### Solution sheet: minimum direct gap of crystals that contain indium

We look for a crystal with a minimum direct gap of 0.57 eV, allowing 0.08 eV. There are 10 candidates, all crystals that contain indium. The calculations use HSE03 in VASP, one candidate at a time. The crystal structures were relaxed beforehand with a different method, r2SCAN.

The mean atomic mass of each candidate is already known:

| candidate | structure | mean atomic mass (u) |
|---|---|---|
| AlGaIn2Sb4 | R3m | 102 |
| Ga2InAs3 | P3m1 | 80 |
| In5As4P | Imm2 | 90 |
| AlGaIn2As4 | R3m | 78 |
| InCuSeS | Pmm2 | 72 |
| InGaZnO4 | Imma | 45 |
| InSb | zinc blende | 118 |
| AlGa2InSb4 | Cm | 96 |
| AlGaIn2P4 | R3m | 56 |
| In2CoAg3O6 | C2/m | 59 |

Earlier results for crystals that contain indium help here. In these, the minimum direct gap is mostly smaller when the mean atomic mass is higher.

First candidate: In2CoAg3O6. Result: 2.14 eV.

Above the target. The next candidate, AlGa2InSb4, has a higher mean atomic mass of 96 u. It gives 0.33 eV.

From the last two results, a straight line points to a mean atomic mass near 91 u. In5As4P is nearest among the rest, at 90 u. It gives 0.41 eV.

A straight line through the last two results puts the target at a mean atomic mass of about 78 u. Of those left, AlGaIn2As4 comes nearest, with 78 u. It gives 0.61 eV.

This is the crystal we were looking for.